Using PET-OMAD-S+D3(BJ) in UPET 0.3.1, we will search for the biaxial strain in the (0001) plane at which the volume per atom of ZnHgSeS (R3m) comes to 23.16 Å³, allowing a deviation of 0.03 Å³. For this question, the allowed settings are -1, -0.5, 0, +0.5 and +1 %. A run at any other setting is not possible.

At 0 %, the first run comes out at 23.02 Å³. So far the value is too low. Since stretching a crystal usually gives it more volume, the next setting should lie on the side this points to, so we try +1 %. It gives 23.28 Å³. Next, we draw a straight line through the last two points. It meets the target near +0.54 %, so we run at +0.5 %, the closest setting, and get 23.15 Å³. Since this lies within the tolerance, no further runs are needed.